Among 12 crystals that contain mercury, a crystal with a density of 6.9 g/cm³, within 0.3 g/cm³, is sought. Candidates are calculated one after the other with PBEsol in VASP 6.6.1. The table below lists the known mean atomic mass of each candidate.

| candidate | structure | mean atomic mass (u) |
|---|---|---|
| CaMg2Hg3O6 | C2/m | 65.54 |
| MgZn3Hg2Se6 | Cm | 91.29 |
| LiHgC12 | P6/mmm | 25.12 |
| In5Hg | P-6m2 | 129.11 |
| Mg5Hg | P2/m | 53.69 |
| HgPbSe2 | P3m1 | 141.43 |
| La2Au4HgGe | R-3m | 167.37 |
| NaAlHg2S4 | I-42m | 72.42 |
| ZnCdHg2S4 | Pm | 88.40 |
| NaHg2Bi | Heusler | 158.29 |
| Cu2HgGeTe4 | Ama2 | 113.84 |
| Hg3TeSe2 | P3m1 | 147.89 |

Earlier results for crystals that contain mercury show that those with a higher mean atomic mass mostly have a higher density. This trend is used to guide the choice of candidates. A first calculation was made for In5Hg, giving 8.5 g/cm³. That is too high, so the next candidate should have a lower mean atomic mass: MgZn3Hg2Se6, with a mean atomic mass of 91.29 u. It gives 6.1 g/cm³. According to a straight line through the last two results, a mean atomic mass of about 103.90 u is needed. The nearest remaining candidate, Cu2HgGeTe4 (113.84 u), gave 6.7 g/cm³. The target of 6.9 g/cm³ is met by this crystal, so the search is ended here.